**Searching crystals of two elements for a given volume per atom**

The aim is to find, among 12 crystals of two elements, one with a volume per atom of 11.32 Å³ (tolerance 1.00 Å³). Each candidate is calculated in turn with PBE+SOC in the unnamed code. Known beforehand for each candidate is its mean atomic mass:

| candidate | structure | mean atomic mass (u) |
|---|---|---|
| ScTe2 | fluorite | 100.05 |
| GaN | zinc blende | 41.87 |
| SnTe | zinc blende | 123.16 |
| PbSe | rock salt | 143.09 |
| InP | zinc blende | 72.90 |
| InAs | zinc blende | 94.87 |
| InSb | zinc blende | 118.29 |
| CuI | zinc blende | 95.22 |
| SrAl3 | Cu3Au type | 42.14 |
| BaF2 | CdI2 type | 58.44 |
| GdN | rock salt | 85.63 |
| HfC | rock salt | 95.25 |

For crystals of two elements, previous results show a trend: higher mean atomic mass, mostly larger volume per atom. The choice of candidates follows it. I started with InSb. Result: 36.51 Å³. That is above target. Next is GaN, with a lower mean atomic mass of 41.87 u. Result: 11.76 Å³. That is close enough to 11.32 Å³ to be within the tolerance, so this crystal is the one sought.